A target minimum direct gap among crystals that contain yttrium

Target: a minimum direct gap of 1.306 eV, within 0.100 eV. Candidates: 13 crystals that contain yttrium. Each is calculated in turn with PBE in Quantum ESPRESSO 7.5. Below is the formation energy for each candidate, as found in earlier calculations.

| candidate | structure | formation energy (eV/atom) |
|---|---|---|
| Y2AlGaN4 | P3m1 | −1.0121 |
| Y3NbO7 | Cmmm | −3.3103 |
| YGaBN3 | P3m1 | −0.3721 |
| Y2AlIn2N5 | Imm2 | −0.6688 |
| LuYAl2O6 | R32 | −3.2808 |
| YAlN2 | I4_1/amd | −1.2119 |
| YScAlN3 | Imm2 | −1.4103 |
| RbYSeO | Pmm2 | −1.9812 |
| Y2ScInN4 | Cm | −1.2275 |
| YAlN2 | R3m | −1.1544 |
| YSc2Al3O9 | Cmmm | −2.9398 |
| YScO3 | Pnma | −3.5467 |
| LuYSi2O7 | C2 | −3.2386 |

Among crystals that contain yttrium, a higher formation energy has mostly gone with a smaller minimum direct gap in earlier results. The choice follows this trend.

First: Y2AlGaN4. Result: 1.556 eV. The result exceeds the target, so a crystal with a higher formation energy follows. Y2AlIn2N5, with −0.6688 eV/atom, gives 1.459 eV. Too high. Next comes YGaBN3, with a higher formation energy of −0.3721 eV/atom. Result: 1.320 eV. The result lies within the tolerance, so this is the crystal being sought.